Goal: a minimum optical phonon frequency of 116.72 cm⁻¹ (within 0.50 cm⁻¹) for SnO2 (rutile), to be reached by adjusting the strain along [110] under uniaxial stress. All runs used BEEF-vdW in VASP. Runs were possible only at -0.8, 0, +0.8 and +1.6 %.

Started at 0 %. Result: 109.98 cm⁻¹. Too low. With only one point the direction was not known, so a second run followed at +1.6 %, giving 116.52 cm⁻¹. This result was close enough to the target of 116.72 cm⁻¹, within the tolerance, and the search was finished.